# Screening films with (10-10) faces by maximum atomic spin moment

Target: a maximum atomic spin moment of 3.49 μB, within 0.10 μB. Candidates: 12 films with (10-10) faces. Each is calculated in turn with PBEsol in GPAW. From earlier calculations, the density of states near the Fermi level is known for every candidate:

```
candidate       crystal structure                    film  DOS within 0.2 eV of the Fermi level (states/eV per atom)
FePd(10-10)             NiAs type                   4.6 Å                                                        0.6
HfMnGe(10-10)               P-62m                  22.6 Å                                                        0.9
K2RhF6(10-10)               P-3m1                   4.9 Å                                                        0.8
CoSn(10-10)                P6/mmm                  10.5 Å                                                        0.9
AlCo(10-10)                  R-3m                   3.9 Å                                                        1.0
Mn2P(10-10)                 P-62m                  10.4 Å                                                        0.9
Co2Cu(10-10)                P-3m1                   8.5 Å                                                        0.9
FeSe(10-10)             NiAs type                  12.9 Å                                                        1.1
Mn3Sb2P(10-10)                  –  10 Å, P at the surface                                                        0.7
MnPdGe(10-10)               P-62m                  10.2 Å                                                        0.5
VCrSe2(10-10)               P-3m1                   6.3 Å                                                        0.9
CrPtSb2(10-10)              P-3m1                   3.6 Å                                                        0.6
```

Earlier results for films with (10-10) faces show that those with a higher density of states near the Fermi level mostly have a smaller maximum atomic spin moment. This guides the choice of candidate. The first candidate is FePd(10-10), with a maximum atomic spin moment of 2.96 μB. That is too low, so the next candidate has a lower density of states near the Fermi level: MnPdGe(10-10), at 0.5 states/eV per atom. It gives 3.46 μB. This crystal meets the target of 3.49 μB, and the search ends after two runs.